We ask at which share of Si replaced by Sn the Young's modulus of SiC (zinc blende) reaches 243.93 GPa, within 10.00 GPa. We answer this with PBEsol calculations in VASP 6.6.1. Calculations are available only at 0, 25, 50, 75 and 100 %.

The initial setting is 100 %. It yields 216.78 GPa. A value that is too low results from the first, extreme setting. Only the settings on one side stay in play. 75 % follows and gives 250.48 GPa. With this result inside the tolerance, the search stops.